Target: a volume per atom of 18.609 Å³ for AgS (C2/c), to within 0.020 Å³. Variable: biaxial strain in the (001) plane. Calculations: PBEsol, VASP 6.6.1. Calculations are available only at -2.4, -1.6, -0.8 and 0 %.

At 0 %, the calculation yields 18.999 Å³. The result is too high. The next setting, -0.8 %, was taken on the side indicated by the fact that stretching a crystal usually gives it more volume. It gave 18.874 Å³.

By a linear estimate from the two latest runs, the target lies at about -2.50 %. The run is made at -2.4 %, the nearest possible setting, and gives 18.617 Å³. This satisfies the tolerance for the target value 18.609 Å³, and the search ends after three runs.